## Finding the biaxial strain in the (010) plane at which MgZn3Cd2O6 (C222) reaches a given strain normal to the plane

Using PBE in VASP 6.6.1, we search for the biaxial strain in the (010) plane at which the strain normal to the plane of MgZn3Cd2O6 (C222) lies within 0.2 % of -1.5 %. We are restricted to the settings -1, -0.5, +0.5 and +1 %, and no other runs can be performed.

The first run, at +0.5 %, gives -0.8 %. So far the value is too high. Since a crystal that is stretched in a plane usually gets thinner across it, the next setting should lie on the side that corrects this, and we therefore try +1 %, which gives -1.6 %. The result is within the tolerance of the target, so we stop here, having made two runs. Interpolation between the calculated points puts the setting for exactly -1.5 % at roughly +0.938 %.